### A crystal of required minimum direct gap, sought among crystals that contain magnesium

Which of 9 crystals that contain magnesium has a minimum direct gap of 4.6 eV, within 0.1 eV? The minimum direct gap is calculated for one candidate at a time with mBJ in VASP 6.6.1. The geometries were taken from an earlier relaxation with PBEsol.

The candidates and their known mean atomic masses are listed here.

```
candidate   structure  mean atomic mass (u)
Mg2SiSnN4         I-4                  31.4
MgZn2CdO4        P3m1                  41.4
Na4Mg2SeS3       Fmm2                  31.6
Mg7Se6S          Imm2                  48.3
Mg2SiGeN4          Pc                  25.7
Mg3Zn5O8           Cm                  33.0
MgTiO3            R-3                  24.0
Mg3Zn2SnO6         Cm                  34.9
Mg6ZnS7          R-3m                  31.1
```

The choice is guided by earlier results for crystals that contain magnesium, in which a higher mean atomic mass is mostly accompanied by a smaller minimum direct gap. Mg7Se6S is taken first. Its minimum direct gap is 4.1 eV. With the result below the target, MgZn2CdO4 follows, having a mean atomic mass of 41.4 u, which is lower. Its result is 1.8 eV. The result for MgZn2CdO4 moved away from the target, against the rule of thumb, so the mean atomic mass evidently does not decide the matter alone. With the result below the target, MgTiO3 follows, having a mean atomic mass of 24.0 u, which is lower. Its result is 4.6 eV. The result falls within the tolerance of the target, so this is the crystal being sought.